Finding a crystal with a target basal-plane thermal expansion coefficient at 300 K among crystals of space group P-3m1

To find a basal-plane thermal expansion coefficient at 300 K of 27.9 ×10⁻⁶/K, within 0.4 ×10⁻⁶/K, among 10 crystals of space group P-3m1, I ran PET-OMAD-S calculations in UPET for one candidate after another. From earlier calculations, the Debye temperature is already available for all candidates:

```
candidate,elastic Debye temperature (K)
SrAl2Si2,405.11
CaZn2As2,315.21
CaMg2N2,715.16
Zr2TaC2N,590.12
TaNbC2,570.29
NiCuSb2,277.89
Mg3As2,317.75
Pb3TeSe2,181.16
SnPb2SeS2,209.01
In3Pd2,244.88
```

The choice of the next candidate is guided by earlier results for crystals of space group P-3m1, in which a higher Debye temperature mostly coincided with a smaller basal-plane thermal expansion coefficient at 300 K. The calculation for CaMg2N2, the first candidate, gives 6.7 ×10⁻⁶/K. That is too low, so the next candidate should have a lower Debye temperature: Pb3TeSe2, at 181.16 K. It gave 28.0 ×10⁻⁶/K. This crystal is accordingly the one that was being looked for, and no further candidates need to be examined.